The aim is to determine the share of In replaced by Y for which In2O3 (R-3c) attains a lattice parameter c of 15.00 Å, within a tolerance of 0.03 Å. The calculations are carried out in the unnamed plane-wave code with HSE06. Calculations are available only at the following settings: 0, 25, 50, 75 and 100 %.

Starting at 0 %, the value obtained is 14.57 Å. At the extreme setting used first, the value was too low. This leaves only the settings on one side to be tried. The run at 25 % gives 14.74 Å.

The change went the right way but fell short of the target. The setting is therefore moved further, to 75 %, where the result is 14.98 Å. The deviation from the target is within the tolerance, and the search stops here.